Problem: find the pressure at which the volume per atom of KI (rock salt) reaches 35.8 Å³ within 0.3 Å³. The volume per atom is calculated with PBEsol in Quantum ESPRESSO 7.5. Runs can be performed at 0, 1, 2, 3 and 4 GPa, and at no other setting.

Starting at 0 GPa, the result is 42.6 Å³. The current result is too high, and pressure lowers the volume per atom. The search therefore moves to 2 GPa. Result: 37.8 Å³. A straight line through the last two runs reaches the target at about 2.8 GPa. The nearest available setting is 3 GPa, which gives 36.3 Å³. The last step fell short of the target. A run further along, at 4 GPa, yields 35.0 Å³. No available setting meets the tolerance. The target 35.8 Å³ lies between the results for 3 GPa and 4 GPa, which are neighbouring settings, but neither result is close enough. The closer of the two is 3 GPa, with 36.3 Å³. Linear interpolation between the two results reaches the target at about 3.4 GPa.